**Search over the biaxial strain in the (001) plane for a desired minimum direct gap of Mg2TiSn3O10 (Cm)**

We want to find the biaxial strain in the (001) plane at which Mg2TiSn3O10 (Cm) has a minimum direct gap of 2.835 eV, allowing a tolerance of 0.020 eV. The calculations use LDA in GPAW. The available settings for this search are 0, +0.75, +1.5 and +2.25 %, so the answer has to be taken from these alone.

At +1.5 %, the starting point, the result is 2.618 eV. The value is below the target. Since one run alone does not indicate the direction, we try +2.25 %, which gives 2.505 eV.

From a straight line through the latest two values, the target falls at roughly +0.06 %. Running the nearest setting, 0 %, gives 2.844 eV. This lies within the tolerance, which completes the search.